**Screening crystals that contain indium for a target effective hole mass**

The search covers 10 crystals that contain indium. The target is an effective hole mass of 0.463 mₑ with a tolerance of 0.080 mₑ, and each candidate is calculated singly with PBEsol in VASP.

The starting point is the band gap of each candidate, taken from earlier calculations. The table lists them.

| candidate | structure | band gap (eV) |
|---|---|---|
| LaInO3 | Pnma | 2.90 |
| Al3GaInSb5 | Imm2 | 0.57 |
| YAl3In2N6 | P3m1 | 1.10 |
| Y3Al2InN6 | P31m | 1.19 |
| Y2Al4GaInN8 | C2/m | 0.82 |
| Rb2KInF6 | Fm-3m | 5.37 |
| Al2In4As3P3 | Pmm2 | 0.63 |
| YScInN3 | Cmmm | 0.49 |
| In2B3N5 | C2 | 2.07 |
| InBO3 | R-3c | 2.85 |

Earlier work on crystals that contain indium links the band gap to the effective hole mass. Where the band gap is larger, the effective hole mass is mostly larger as well. This guides the selection.

The calculation begins with LaInO3 and yields 1.048 mₑ. Since the result is too high, a candidate with a smaller band gap is chosen. In2B3N5 has a band gap of 2.07 eV and gives 0.929 mₑ. The target lies below this value. The next crystal should have a smaller band gap, and YAl3In2N6, at 1.10 eV, is chosen. Its result is 0.634 mₑ. A linear estimate from the last two results places the target near a band gap of 0.54 eV. The closest remaining candidate is Al3GaInSb5, at 0.57 eV. Its result is 0.109 mₑ. Fitting a straight line through the last two results points to a band gap of about 0.93 eV. Y2Al4GaInN8 is the closest candidate left, at 0.82 eV, and gives 0.505 mₑ. This crystal meets the target of 0.463 mₑ within the tolerance. Five runs were needed in total.